This section searches 14 crystals of space group P6_3/mmc for a Debye temperature of 125.3 K, with a tolerance of 20.0 K. The Debye temperature of each candidate is computed in turn with UPET at the PET-OMAD-S level.

From earlier calculations, the mean nearest-neighbour distance of each candidate is known. The values are given in the following table.

| candidate | mean nearest-neighbour distance (Å) |
|---|---|
| Ag | 2.859 |
| Nb2AsC | 2.325 |
| SrCuP | 2.614 |
| SrMg2 | 3.344 |
| LiMgSn | 2.923 |
| ScOs2 | 2.680 |
| Nb2BAs | 2.369 |
| V4InC3 | 2.130 |
| SrAl2As2 | 2.645 |
| LiAlC | 2.182 |
| Li2CuAs | 2.491 |
| KNa2 | 3.863 |
| LiCdSn | 2.934 |
| LiO | 1.784 |

For crystals of space group P6_3/mmc, earlier results indicate that the Debye temperature is mostly lower when the mean nearest-neighbour distance is larger. This rule guided the next choice.

For the first candidate, LiMgSn, the result is 246.6 K. The value is above the target, and SrMg2, with a larger mean nearest-neighbour distance of 3.344 Å, is tried next. It gives 239.9 K. The result is too high, so a crystal with a larger mean nearest-neighbour distance is chosen next: KNa2, with 3.863 Å. It gives 118.9 K. The target is met by KNa2, with a value of 118.9 K.